For Ru (hcp), we search for the biaxial strain in the (11-20) plane that gives a volume per atom of 13.348 Å³ within 0.010 Å³, using EAM in LAMMPS 22 Jul 2025. For this question, the data set offers runs at -3.6, -2.4, -1.2 and 0 % and nowhere else.

The first run, at 0 %, gives 13.581 Å³. So far the result is too high. Because stretching a crystal usually gives it more volume, the next run uses -1.2 % and obtains 13.431 Å³. Drawing a straight line through the last two results, we expect the target at about -1.9 %. The run at -2.4 %, the nearest option, yields 13.346 Å³. This value falls within the tolerance of the target, so the search ends here after three runs.